Search over biaxial strain in the (001) plane for a target density of PdSi (Pnma)

It is to be determined at which biaxial strain in the (001) plane the density of PdSi (Pnma) is 7.330 g/cm³, with a tolerance of 0.010 g/cm³. PBE calculations in SIESTA are used for this. The choice of setting is confined to -1.5, -0.75, 0, +0.75 and +1.5 %, as runs cannot be performed anywhere else.

A first run was made at 0 %, giving 7.384 g/cm³. The value obtained so far is too high. Since stretching a crystal usually lowers its density, the next run is made with +0.75 %, which gives 7.331 g/cm³. This agrees with the target of 7.330 g/cm³ within the tolerance. The search is therefore completed, after two runs.